**Selection among crystals of space group Imm2 by band gap**

Problem: which of 9 crystals of space group Imm2 has a band gap of 0.5 eV within 0.1 eV? The band gap is calculated one candidate at a time with HSE06 in VASP. Structures: relaxed with r2SCAN prior to these calculations.

The mean atomic mass of each candidate is already known and is listed below.

```
candidate   mean atomic mass (u)
AlGa2In2P5                    55
GaInCu2O4                     47
In2Se2S                       84
GaInBP3                       48
MgCd2SeS2                     65
Hg3Te2Se                     156
In5As3P2                      86
In5As4P                       90
Al5SbAs2P2                    47
```

Earlier results for crystals of space group Imm2 show that those with a higher mean atomic mass mostly have a smaller band gap. This guides the choice of the next candidate. Calculation begins with Al5SbAs2P2, which gives 1.7 eV. The value is above the target, which calls for a higher mean atomic mass. In5As4P, at 90 u, gives 0.5 eV. With this result the crystal matches the target of 0.5 eV within the tolerance, and the search stops.